Calculations with LDA in CP2K 2026.2 show at which share of Se replaced by S the lattice parameter c of MgZn2CdSe4 (Cm) comes to 6.7902 Å, within 0.0200 Å. Only the settings 0, 25, 50, 75 and 100 % are available for runs.

A first run at 50 % gives 6.9270 Å. This lies above the target. To learn which way to go, a second run follows at 100 %. It yields 6.7796 Å. This is within the tolerance, and the search ends. The runs suggest, by interpolation, that 6.7902 Å is reached exactly at about 96.4 %.